**Matching a wanted density of states near the Fermi level within crystals that contain nitrogen**

We search 10 crystals that contain nitrogen for a density of states near the Fermi level of 0.441 states/eV per atom, within 0.010 states/eV per atom, calculating one candidate after another with PBEsol in the unnamed code.

Earlier calculations provide the mean nearest-neighbour distance for every candidate, listed in the following table.

| candidate | structure | mean nearest-neighbour distance (Å) |
|---|---|---|
| In5As2PN2 | R3m | 2.35 |
| ZrTi2WN2 | Amm2 | 2.06 |
| Sc2Ga2As3N | I4/mmm | 2.34 |
| HfTaNb2N4 | P3m1 | 2.19 |
| Ag5I2N | R-3m | 2.56 |
| Hf2TiCN2 | P3m1 | 2.20 |
| ZrHf2TiN2 | Amm2 | 2.15 |
| TiN | P6_3/mmc | 2.01 |
| HfRuN | P3m1 | 2.13 |
| Hf2Ti2VN5 | Imm2 | 2.13 |

In earlier results for crystals that contain nitrogen, the density of states near the Fermi level was mostly lower where the mean nearest-neighbour distance was larger. This tells us which candidate to try next.

First up is HfRuN, which gives 0.673 states/eV per atom. Above the target, so a larger mean nearest-neighbour distance is next: Sc2Ga2As3N with 2.34 Å. Result: 0.190 states/eV per atom. The linear estimate from the last two results is a mean nearest-neighbour distance of about 2.23 Å. Of those left, Hf2TiCN2 is nearest at 2.20 Å: 0.299 states/eV per atom. Too low. We move to a smaller mean nearest-neighbour distance and take ZrHf2TiN2, with 2.15 Å, which gives 0.445 states/eV per atom. This is the crystal we were after, found after four runs.